## Finding the biaxial strain in the (001) plane that gives BP (zinc blende) a chosen density

Goal: a density of 2.914 g/cm³ for BP (zinc blende), within 0.005 g/cm³, by choosing the biaxial strain in the (001) plane. Method: PBE, run in Quantum ESPRESSO 7.5. Only the settings 0, +0.8, +1.6 and +2.4 % are open to us.

We begin at +2.4 %. The result is 2.846 g/cm³.

At this point the value is too low. A known fact helps here: stretching a crystal usually lowers its density. It points the search toward +0.8 %. The value for +0.8 % is 2.917 g/cm³.

This falls within the tolerance. No further runs are needed.